I am looking for a crystal among 10 crystals of four elements whose volume per atom is 9.17 Å³, give or take 0.40 Å³. Each candidate is calculated separately with LDA in SIESTA. I start from the mean atomic mass, which is available for all candidates:

```
candidate          mean atomic mass (u)
Li3ZnPt3Sn (Pmm2)                    99
Sr2TiSnO6 (C2/m)                     44
ScAlIn2N4 (R3m)                      45
Ti2Nb2MoC5 (R-3m)                    44
ZrSi3Ge2C2 (P3m1)                    43
Ti4VC2N3 (R3m)                       31
TaWTeSe3 (P3m1)                     122
TaWSe2S2 (P-6m2)                     98
RbMgHBr2 (Pmmm)                      54
Co4NiCu2Ir (P2/m)                    77
```

Earlier results for crystals of four elements show that those with a higher mean atomic mass mostly have a larger volume per atom. I used this to guide the choice.

The first candidate is TaWTeSe3, with a volume per atom of 21.22 Å³. Since the result is above the target, I picked a crystal with a lower mean atomic mass: ScAlIn2N4, at 45 u. It gives 10.98 Å³. A straight line through the last two results puts the target at a mean atomic mass of about 31 u. Of the remaining candidates, Ti4VC2N3 comes nearest (31 u), and it gives 9.18 Å³. The result meets the target value 9.17 Å³, so this is the crystal I was looking for.